# Finding the pressure that gives ZrCo6Si3Ge3 (P-6m2) a chosen lattice parameter c

At what pressure does the lattice parameter c of ZrCo6Si3Ge3 (P-6m2) come to 7.55 Å, within 0.01 Å? I answered this with PET-OMAD-S calculations in UPET 0.3.1. Because the available runs cover just 0, 1.5, 3 and 6 GPa, the question can only be answered to the resolution of these settings.

At 0 GPa, the first calculation gives 7.61 Å.

It is known that pressure usually shortens the lattice parameters. As the result up to this point was too high, this pointed towards 1.5 GPa, which gave 7.60 Å.

Since the last step did not go far enough, the next run was at 3 GPa, further on. The result is 7.58 Å.

A linear estimate based on the last two runs gives about 5.3 GPa. The nearest available setting is 6 GPa, and there the result is 7.55 Å.

Since this is within the tolerance, the search stopped at this point, having taken four runs.